The question was at which strain along [0001] under uniaxial stress the minimum direct gap of Al3GaS6 (R3) would be 2.44 eV, with a tolerance of 0.01 eV. It was answered by runs with SCAN in VASP. Structural relaxation had been carried out earlier with a different method, PBE. The available settings were limited to 0, +0.75, +1.5 and +2.25 %, and no runs were made at other values.

A first calculation at 0 % yielded 2.50 eV. At the outermost setting, the first run had returned a value above the target. The search continued on the one remaining side with +1.5 %, which gave 2.37 eV. A linear estimate from the last two runs gave about +0.69 %, and the calculation was therefore made at +0.75 %, the nearest setting, yielding 2.44 eV. The result lay within the tolerance around the target of 2.44 eV, so no further run was made.